The aim is to determine the pressure at which the mean nearest-neighbour distance of Al3AsP2 (P3m1) reaches 2.3457 Å to within 0.0020 Å. The question is addressed through calculations with PBEsol in Quantum ESPRESSO. Runs were possible at 0, 1, 2 and 4 GPa only, and the discussion below is confined to these settings.

The search begins at 0 GPa, where the result is 2.3808 Å. At 1 GPa, the calculation gives 2.3716 Å. This setting was selected because the preceding value was too high and because pressure usually brings the atoms closer together. A linear estimate based on the last two runs places the target near 3.8 GPa. The closest setting that can be used is 4 GPa, and there the result is 2.3466 Å. As this value is within the tolerance of the target, the search is concluded, having required three runs in total.